# Finding the biaxial strain in its plane at which WMoTe4 (single layer) reaches a target band gap

We look for the biaxial strain in its plane that brings the band gap of WMoTe4 (single layer) to 1.102 eV (tolerance 0.008 eV), using optB86b-vdW in VASP. Runs are possible only at 0, +0.5, +1 and +2 %.

Starting at 0 %, the calculation returns 1.119 eV.

The first run uses the setting at one end of the range and gives a value that is too high. Only settings on one side remain, so +0.5 % comes next. It gives 1.079 eV.

No setting reaches 1.102 eV within the tolerance. 0 % and +0.5 % are neighbours, and their results bracket the target, but neither lies within the tolerance. The closest is 0 %, with 1.119 eV. A straight line between the two results reaches 1.102 eV at about +0.21 %.